We have 12 films that contain lanthanum and want the one with a surface energy of 0.964 J/m², allowing 0.020 J/m². The surface energy is calculated with PET-OMat-S in UPET 0.3.1 for one candidate at a time. We start from the mean nearest-neighbour distance of each candidate, which earlier calculations provide. The values are collected below.

```
candidate,crystal structure,film,mean nearest-neighbour distance (Å)
LaPd2Ge2(100),I4/mmm,4.3 Å,2.58
LaAl3Cu(100),I4mm,4.3 Å,2.60
LaNiBN(001),P4/nmm,14.7 Å,1.90
La2InCu2(101),P4/mbm,7.1 Å,2.78
La2InNi2(101),P4/mbm,3.5 Å,2.60
LaNiPtSi2(100),I4mm,8.3 Å,2.50
LaTiSi2(100),Pmn2_1,9.3 Å,2.60
LaB6(110),Pm-3m,8.8 Å,1.87
Li3LaBi2(10-10),P-3m1,16.2 Å,2.90
LaPt2Si2(100),P4/nmm,8.6 Å,2.57
LaIrSi3(100),I4mm,8.6 Å,2.53
LaRhGe3(100),I4mm,4.4 Å,2.62
```

Earlier results tell us something useful here: among films that contain lanthanum, the surface energy is mostly lower when the mean nearest-neighbour distance is larger. The choice of candidates follows this trend.

Our first run is for La2InCu2(101), which gives 0.904 J/m². Since we are below the target, we move to a smaller mean nearest-neighbour distance and try LaRhGe3(100), with a mean nearest-neighbour distance of 2.62 Å. This gives 0.908 J/m². The result is below the target. We therefore pick a crystal with a smaller mean nearest-neighbour distance, LaPd2Ge2(100) (2.58 Å), and get 0.979 J/m². That is close enough to the target of 0.964 J/m², so the search ends with this crystal after three runs.